Using PBE in Quantum ESPRESSO 7.5, we search for the pressure at which the lattice parameter c of CdCuS2 (P-4m2) equals 5.4465 Å within 0.0100 Å. At present, runs can be done only at 0, 2, 4 and 6 GPa.

At 0 GPa, the first run gives 5.5313 Å. The value so far is too high. Since pressure usually shortens the lattice parameters, the next run used 2 GPa, which gave 5.4483 Å. That lies within tolerance of the target of 5.4465 Å. The search ends after two runs.